A search of crystals of space group I4/mcm for a specified mean nearest-neighbour distance

The task was to identify which of 9 crystals of space group I4/mcm has a mean nearest-neighbour distance of 2.11 Å within 0.04 Å. The mean nearest-neighbour distance was computed successively for individual candidates with PBE+D3(BJ) in CP2K.

The known values of the mean atomic mass for the candidates are given in the following table.

| candidate | mean atomic mass (u) |
|---|---|
| KAuF4 | 52.01 |
| Cd5Ge3H | 86.77 |
| CdGeS2 | 62.29 |
| Sr5Ge3H | 73.00 |
| KInTe2 | 102.28 |
| KAlTe2 | 80.32 |
| RbPb2I5 | 141.80 |
| Mg5Ge3H | 37.82 |
| KHF2 | 19.53 |

For crystals of space group I4/mcm, earlier results indicate that the mean nearest-neighbour distance is mostly larger where the mean atomic mass is higher. The search made use of this relation. The first candidate, KAlTe2, gives a mean nearest-neighbour distance of 2.86 Å. To lower the result, we selected a crystal with a lower mean atomic mass: KHF2, at 19.53 u. Its calculation yields 1.56 Å. Fitting a straight line to the last two points, the target corresponds to a mean atomic mass near 45.25 u. KAuF4, at 52.01 u, is the nearest candidate left and yields 2.09 Å. This crystal thus satisfies the target of 2.11 Å within the tolerance and is the one sought.